Finding the biaxial strain in the (010) plane that gives TiTaSi2 (Cmmm) a target mean nearest-neighbour distance

For TiTaSi2 (Cmmm) we ask which biaxial strain in the (010) plane gives a mean nearest-neighbour distance of 2.5996 Å within 0.0030 Å. The answer comes from a series of PET-OMAD-S calculations carried out in UPET. Keep in mind that runs are possible only at -0.8, 0, +0.8 and +1.6 %.

Our first calculation is at 0 %. It gives 2.5569 Å. The value so far is too low. Since stretching a crystal usually moves its atoms apart, the next run uses +1.6 %, which gives 2.6003 Å. Since this lies within the tolerance, we stop here. An interpolation between the runs puts exactly 2.5996 Å at roughly +1.574 %.